### Screening films with (11-20) faces that contain arsenic by electron affinity

The runs below search 8 films with (11-20) faces that contain arsenic for one with an electron affinity of 3.70 eV, within 0.02 eV. Candidates are taken in turn, and each is calculated with HSEsol in the unnamed plane-wave code. The calculations start from crystal structures that had previously been relaxed with PBEsol. Earlier calculations supply the band gap of the candidates, and the table below gathers these values.

```
candidate           crystal structure                   film  band gap (eV)
Al3InSb3As(11-20)                 R3m                  8.7 Å          0.900
Ga4Sb2AsP(11-20)                    –  8 Å, P at the surface          1.353
Ga5As3P2(11-20)                   R3m                  7.9 Å          1.625
AlInSbAs(11-20)                  P3m1                  8.6 Å          1.788
Al4SbAsP2(11-20)                  R3m                 10.0 Å          0.890
Ga4Sb2AsN(11-20)                    –  8 Å, N at the surface          0.647
Ga4InAs5(11-20)                   R3m                  8.1 Å          1.567
Ga2In3As2P3(11-20)                R3m                  8.2 Å          1.749
```

Earlier results for films with (11-20) faces that contain arsenic show that those with a larger band gap mostly have a smaller electron affinity, and this guided the choice of candidates.

The search starts with Al3InSb3As(11-20), whose electron affinity comes out at 4.13 eV.

Since the value lies above the target, the search moves to a larger band gap and takes Ga4InAs5(11-20) (1.567 eV), which yields 3.81 eV.

To bring the value down, the search turns to Ga2In3As2P3(11-20), which has a larger band gap of 1.749 eV. Its result is 3.79 eV.

That result is too high, so the next candidate is a crystal with a larger band gap: AlInSbAs(11-20), whose band gap is 1.788 eV. It gives 3.69 eV.

This crystal is therefore the one the search was looking for, found after four runs.